The question considered is which of 14 crystals of space group C2 that contain oxygen reaches a Young's modulus of 143.16 GPa, with a tolerance of 5.00 GPa. The Young's modulus is computed candidate by candidate, with SevenNet-l3i5 in SevenNet 0.13.0. Each candidate's volume per atom has already been calculated. The values are given in the table below.

```
candidate    volume per atom (Å³)
ScInSi2O7                  12.140
LuYTa2O8                   12.320
ScAlSi2O7                  10.727
Ge2SnO6                    15.563
Cu5Au3O4                   14.464
Al3BiAs2O12                15.166
CaZn2O3                    13.985
LaScSi2O7                  13.081
Sc4SeS2O3                  16.546
K4IrRuO6                   14.674
TiGe2O6                    16.348
NaLiTaNbO6                 13.479
YInSi2O7                   12.864
ScGaSi2O7                  11.171
```

In earlier results for crystals of space group C2 that contain oxygen, the Young's modulus was mostly lower when the volume per atom was larger. This tendency is used to select among the candidates. The first calculation, for Al3BiAs2O12, yields 41.32 GPa. This result is too low. A crystal with a smaller volume per atom is therefore next. This is ScInSi2O7, with a volume per atom of 12.140 Å³. It gives 168.23 GPa. On a straight line through the last two points, the target corresponds to a volume per atom of approximately 12.738 Å³. The nearest remaining crystal, YInSi2O7 (12.864 Å³), gives 151.23 GPa. The straight line through the two most recent results reaches the target at a volume per atom of about 13.208 Å³. LaScSi2O7, whose volume per atom of 13.081 Å³ is nearest, yields 146.04 GPa. The result is close enough to 143.16 GPa, so this is the crystal that was looked for. The search took four runs.